Question: at which share of Ti replaced by Hf does the lattice parameter b of TiGe2 (Fddd) reach 8.568 Å, within 0.004 Å? Answered with PBEsol calculations in VASP 6.6.1. Only the settings 0, 8.33, 12.5 and 25 % are open for runs.

First run at 25 %: 8.605 Å. With the first run at one end of the range and its value too high, there is only one direction left to search. 8.33 % comes next and yields 8.553 Å.

From a linear estimate, the target lies at about 13.1 %. Running the nearest setting, 12.5 %: 8.569 Å. That lies close enough to the target of 8.568 Å, and the search stops here after three runs.

Runs, in the order made:

| share replaced (%) | b (Å) |
|---|---|
| 25 | 8.605 |
| 8.33 | 8.553 |
| 12.5 | 8.569 |